### Density of crystals of three elements: search for a set value

Task: among 10 crystals of three elements, find one with a density of 9.3 g/cm³ (tolerance 0.2 g/cm³). Method: r2SCAN, in the unnamed code, one candidate per run.

Each candidate, with its mean atomic mass, which is already known:

```
candidate  structure  mean atomic mass (u)
CaCuS2        P4/mmm                    42
LaGa2N3        P-3m1                    53
Si4Ge5Sn       I-4m2                    59
Al5GaAs6        Pmm2                    55
Nb2Al3Pt    P6_3/mmc                    77
CaRu2P2       I4/mmm                    61
Al5Sb4As         I-4                    70
Ta2VC3          Immm                    75
Ta2NbP3        P-3m1                    91
YNbO4          P-4m2                    41
```

For crystals of three elements, earlier results indicate that mean atomic mass and density mostly rise together: a higher mean atomic mass usually means a higher density. The next candidate is picked on this basis.

First, CaRu2P2. Result: 6.3 g/cm³.

The result falls short of the target. Next: Nb2Al3Pt, whose mean atomic mass is higher (77 u). Result: 8.2 g/cm³.

The last two results, joined by a straight line, place the target near a mean atomic mass of 86 u. Ta2NbP3, with 91 u, comes nearest and gives 9.4 g/cm³.

9.4 g/cm³ for Ta2NbP3 is within the tolerance. Search finished after three runs.